This search covered 13 crystals of space group P4mm and sought a density of states near the Fermi level of 0.603 states/eV per atom, within 0.030 states/eV per atom. Each candidate was calculated individually with RPBE using GPAW. Structural relaxation had been performed beforehand with PBEsol. The table below gives the known mean atomic mass of each candidate.

| candidate | mean atomic mass (u) |
|---|---|
| Mn3Fe3Sn2 | 71.2 |
| TiAlNiRu | 58.7 |
| TiNiPtRu | 100.7 |
| AlCoCu2 | 53.3 |
| Mn3Rh3Sn2 | 88.9 |
| Mn3In2Ru3C2 | 72.2 |
| CoNiCu2 | 61.2 |
| NiPdSiGe | 66.5 |
| Ti3Ta2CuRu4 | 97.3 |
| Ti3Ta2CuRh4 | 98.1 |
| Ti3Ta2CuPt4 | 134.9 |
| Ti3Ta2Co4Cu | 80.5 |
| ScTaFeRu | 95.7 |

The selection relied on a trend observed earlier for crystals of space group P4mm: where the mean atomic mass was higher, the density of states near the Fermi level was mostly higher as well.

The calculation for Ti3Ta2Co4Cu, the first candidate, yielded 0.961 states/eV per atom. The value lay above the target, and the search moved to a lower mean atomic mass. The candidate AlCoCu2, with a mean atomic mass of 53.3 u, gave 0.503 states/eV per atom. The last two results, joined by a straight line, pointed to a mean atomic mass of about 59.2 u. Among those left, TiAlNiRu was closest at 58.7 u, and it gave 0.374 states/eV per atom. Contrary to the guiding tendency, the result for TiAlNiRu moved away from the target. Factors other than the mean atomic mass evidently played a role, and the search continued. To raise the result, we selected Mn3In2Ru3C2, whose mean atomic mass of 72.2 u was higher, and obtained 0.591 states/eV per atom. The search among crystals ended here, as this candidate matched the target within the tolerance.